Search over biaxial strain in the (110) plane for a target minimum direct gap of LiMgN (half-Heusler)

We search for the biaxial strain in the (110) plane that brings the minimum direct gap of LiMgN (half-Heusler) to 2.531 eV ± 0.009 eV, using PBE+D3(BJ) in Quantum ESPRESSO. Structure relaxation had been done beforehand with PBE. No settings other than -2.4, -1.6, -0.8 and 0 % can be run.

The first run, at -0.8 %, gives 2.410 eV. The value is too low, but a single point gives no direction. At 0 % the result is 2.345 eV.

The last two runs, joined by a straight line, point to about -2.29 %. At -2.4 %, the nearest setting available, the result is 2.525 eV. This meets the target within the tolerance, which ends the search.